Screening crystals that contain strontium by formation energy

The task is to find which of 10 crystals that contain strontium has a formation energy of -0.50 eV/atom, within 0.10 eV/atom. We calculate the formation energy for one candidate at a time with r2SCAN in the unnamed plane-wave code. From earlier calculations we already know the volume per atom of every candidate. The values are collected here:

```
candidate             volume per atom (Å³)
SrPdS2O (Cmcm)                      18.719
BaSrRu2O6 (Amm2)                    12.646
BaSrZrTiO6 (F-43m)                  13.395
Sr2ZnPd2 (C2/c)                     24.004
Sr6CSN2 (P4/mmm)                    24.951
Sr2WMoO6 (Fm-3m)                    12.827
SrMg2O3 (Immm)                      12.206
Sr2HfSiO6 (Fm-3m)                   11.588
Sr4TeS3 (Pm-3m)                     30.351
Ba2SrCaCu4Bi4 (C2/m)                28.456
```

The choice is guided by what earlier results show for crystals that contain strontium: where the volume per atom is larger, the formation energy is mostly higher as well.

First we calculate Sr2WMoO6 and get -2.64 eV/atom. Since the result is too low, the next candidate should have a larger volume per atom. We take Sr6CSN2 (24.951 Å³) and get -0.49 eV/atom. This is the crystal we were looking for, so the search stops here.